## Selecting one of the sheets that contain selenium by its electron affinity

Among 8 sheets that contain selenium, we look for one with an electron affinity of 3.824 eV ± 0.060 eV. Candidates are calculated one by one with r2SCAN+rVV10 in the unnamed code. The crystal structures had been relaxed with PBE+D3(BJ) before these calculations.

Earlier calculations give the band gap of each candidate:

| candidate | form | band gap (eV) |
|---|---|---|
| InSe | 3 layers | 1.2 |
| Ga3SeS2 | 2 layers | 2.2 |
| Zr3HfSe8 | 3 layers | 0.5 |
| Hf4Se3S5 | 3 layers | 1.0 |
| Sb2Se3 | 2 layers | 0.9 |
| Re3Se4Cl | single layer | 1.3 |
| Ga3Te2Se | 2 layers | 1.6 |
| BiSbTe2Se | 2 layers | 0.7 |

Earlier calculations on sheets that contain selenium show band gaps and electron affinities mostly moving in opposite directions: a larger band gap tends to come with a smaller electron affinity. The search relies on this.

The search starts with Hf4Se3S5, which yields 5.203 eV.

The result lies above the target. A crystal with a larger band gap comes next, Ga3SeS2 (2.2 eV), and gives 3.820 eV.

This is the crystal the search was looking for. It took two runs.